### Films with (100) faces that contain tin screened for a target electron affinity

Among 8 films with (100) faces that contain tin, the task is to find one with an electron affinity of 3.329 eV, within 0.050 eV. The electron affinity is calculated with LDA in CP2K, one candidate at a time.

Earlier calculations give the band gap of each candidate, as listed below.

| candidate | crystal structure | film | band gap (eV) |
|---|---|---|---|
| GeSn(100) | Pmma | 6.5 Å, H-capped | 1.08 |
| SnSiO4(100) | Pmn2_1 | 7.4 Å | 0.54 |
| Si2Ge2SnC(100) | Imm2 | 3.8 Å | 0.88 |
| Sn2SeS(100) | Pmn2_1 | 6.2 Å | 0.69 |
| MgGe3SnO8(100) | – | 10 Å, Sn at the surface | 3.40 |
| GeSnTe2(100) | – | 12 Å, Sn at the surface | 0.27 |
| SnPb2S3(100) | Immm | 8.3 Å | 0.87 |
| Si3Sn(100) | Pmma | 6.0 Å, H-capped | 0.95 |

Since earlier results for films with (100) faces that contain tin mostly pair a larger band gap with a smaller electron affinity, the band gap of each candidate serves as a guide to its electron affinity.

A first calculation for GeSnTe2(100) gives an electron affinity of 3.817 eV. The result is above the target. We therefore move to a crystal with a larger band gap, namely Sn2SeS(100) (0.69 eV), which gives 4.491 eV. Contrary to the rule of thumb, Sn2SeS(100) moved the result further from the target. This shows that the band gap is not all that matters. We continue. Since the value is too high, the next choice is GeSn(100), with a larger band gap of 1.08 eV. The result is 3.345 eV. GeSn(100) meets the target with 3.345 eV, after three runs.